### Screening crystals of space group Cm by formation energy

Goal: a formation energy of −0.64 eV/atom, to within 0.06 eV/atom. The candidates are 11 crystals of space group Cm. LDA calculations in VASP 6.6.1 are run for one at a time.

Earlier calculations give the mean nearest-neighbour distance of each candidate. The table lists them.

```
candidate	mean nearest-neighbour distance (Å)
Fe2NiCu	2.4178
PdWSi	2.5057
Al3B3P2N4	1.6399
Al2Ga3As4P	2.3990
TiZnMoO6	1.8107
AlGaIn4As6	2.5306
AlGa2In3P6	2.3848
MgCu2SiSe3S	2.2615
Co2NiCu	2.3938
ZnCd3O4	2.0522
SiGeN2O	1.7023
```

A rule from earlier results applies to crystals of space group Cm. Those with a larger mean nearest-neighbour distance mostly have a higher formation energy. So the mean nearest-neighbour distance guides the choice.

1. For PdWSi, the first candidate, the calculation gives −0.16 eV/atom.
2. That is too high. So a crystal with a smaller mean nearest-neighbour distance comes next: AlGa2In3P6, whose mean nearest-neighbour distance is 2.3848 Å. It gives −0.32 eV/atom.
3. Draw a straight line through the last two results. It reaches the target near a mean nearest-neighbour distance of 2.1430 Å. The closest remaining candidate is ZnCd3O4 (2.0522 Å), which gives −1.31 eV/atom.
4. A straight line through the last two results puts the target at a mean nearest-neighbour distance of about 2.2773 Å. Of those left, MgCu2SiSe3S comes nearest, at 2.2615 Å. It gives −0.60 eV/atom.

The result matches −0.64 eV/atom within the tolerance. The search among the crystals stops here.